This search looks for a crystal with a shear modulus of 33 GPa, within 3 GPa, among 14 crystals that contain tin. The shear modulus is calculated with HSE06 in the unnamed code, one candidate at a time. For each candidate, the mean nearest-neighbour distance is already known from earlier calculations. The table shows these values.

```
candidate             mean nearest-neighbour distance (Å)
HfSnO4 (Cmmm)                                      2.0672
ScHfSn (P4/nmm)                                    3.0072
NiPd2Sn (P4/mmm)                                   2.7596
Zn2Sn (antifluorite)                               2.7766
Ge5SnN8 (Pm)                                       1.8450
NiCuPd4Sn2 (Pmmm)                                  2.7005
Co2IrSn3 (Cmmm)                                    2.6117
VSnO4 (Cmmm)                                       1.9360
ZnCdSn2O6 (R3)                                     2.0552
Y3Mg2Sn (P-3m1)                                    3.1746
CoIr2Sn3 (Cmmm)                                    2.6557
SiGe4SnN8 (Pm)                                     1.8169
InNiAuSn (P3m1)                                    2.6223
Si3Ge2SnN8 (Pm)                                    1.7696
```

In earlier results for crystals that contain tin, the mean nearest-neighbour distance and the shear modulus mostly move in opposite directions. Candidates with a larger mean nearest-neighbour distance are therefore expected to have a lower shear modulus. This guides the choice.

The first calculation is for ScHfSn. The shear modulus is 40 GPa. The result lies above the target. The search moves to a larger mean nearest-neighbour distance. The next candidate is Y3Mg2Sn, with 3.1746 Å. It yields 33 GPa. This crystal is the one that was looked for. The search ends here.